**Crystals that contain gallium: selection by effective hole mass**

Target: effective hole mass of 0.097 mₑ, tolerance 0.020 mₑ, among 9 crystals that contain gallium. Effective hole mass is computed per candidate, using PBE+D3 in SIESTA. For each candidate, minimum direct gap is already known from earlier calculations:

```
candidate	structure	minimum direct gap (eV)
GaAlSb2	P-4m2	0.5
Zn2GaAgO4	P2/m	0.8
AlGaInP3	Cm	1.1
Ga5AsP4	I-4	1.4
AlGa5As6	Cm	0.5
Ga8Te3Se3S2	Pm	0.5
Ga7InSe4S4	Cm	0.9
Ga3AlN4	Pm	2.3
LiGaTe2	I-42d	1.7
```

The choice follows a trend seen before in crystals that contain gallium. A larger minimum direct gap there mostly means a larger effective hole mass.

Starting with Zn2GaAgO4, the effective hole mass comes out as 0.679 mₑ.

This is too high, so a crystal with a smaller minimum direct gap comes next: GaAlSb2, whose minimum direct gap is 0.5 eV. It gives 0.085 mₑ.

This crystal is the one the search was looking for.